**Searching crystals of space group Amm2 that contain oxygen for a given density**

Among 10 crystals of space group Amm2 that contain oxygen I want to find one with a density of 3.724 g/cm³, within 0.100 g/cm³. The density is computed with r2SCAN in VASP for one candidate after another.

The table below lists the mean atomic mass of each candidate, which is already known.

| candidate | mean atomic mass (u) |
|---|---|
| KHf2FeO6 | 55 |
| CaTiO3 | 27 |
| Li4TeSeO8 | 26 |
| ZnSiO3 | 28 |
| Sr2HfPbO6 | 66 |
| SrTiO3 | 37 |
| KLaTi2O6 | 37 |
| MgCo3O4 | 33 |
| BaTiO3 | 47 |
| Ba3SrZr2O8 | 58 |

Earlier results tell me that, for crystals of space group Amm2 that contain oxygen, the density mostly follows the mean atomic mass. This guides which candidate I try next.

1. My first choice is Ba3SrZr2O8, with a result of 5.790 g/cm³.
2. The result is too high. The next candidate should have a lower mean atomic mass, so I take SrTiO3, with 37 u, and obtain 5.082 g/cm³.
3. That is too high, so I turn to a crystal with a lower mean atomic mass: Li4TeSeO8, at 26 u. It gives 3.769 g/cm³.

This is near enough to 3.724 g/cm³, and I take this crystal as the one sought.